## Strain along [001] under uniaxial stress and the minimum direct gap of GaN (zinc blende)

This section determines, by revPBE+D3 calculations in GPAW, the strain along [001] under uniaxial stress for which the minimum direct gap of GaN (zinc blende) is 1.511 eV, within 0.005 eV. Results may be obtained at 0, +0.8, +1.6 and +2.4 %, but not at intermediate or other settings.

The initial run is made at 0 % and gives 1.574 eV. At the limit of the range the value obtained was higher than required. The search therefore moves inward to +0.8 %, for which the calculation gives 1.542 eV. Drawing a straight line through the two latest results gives about +1.58 % for the target. The run is made at +1.6 %, the nearest available setting, and yields 1.509 eV. This result lies within the tolerance, and the search ended.